Biaxial strain in the (0001) plane required for a target volume per atom in SiSn (P6_3mc)

The question here is at which biaxial strain in the (0001) plane the volume per atom of SiSn (P6_3mc) reaches 27.267 Å³, within 0.020 Å³. Calculations with GFN1-xTB in tblite are used to answer it. The available settings are limited to -1.5, -1, -0.5 and 0 %, and no runs are possible between or beyond them.

We start at −0.5 %, which gives 27.428 Å³.

The value so far is too high. Since stretching a crystal usually gives it more volume, the next run moves to −1.5 %, which gives 27.101 Å³.

Drawing a straight line through the last two results gives about −0.99 % for the target. The closest setting that can be run is −1 %. It gives 27.267 Å³.

The value falls within the tolerance of the target, which completes the search in three runs.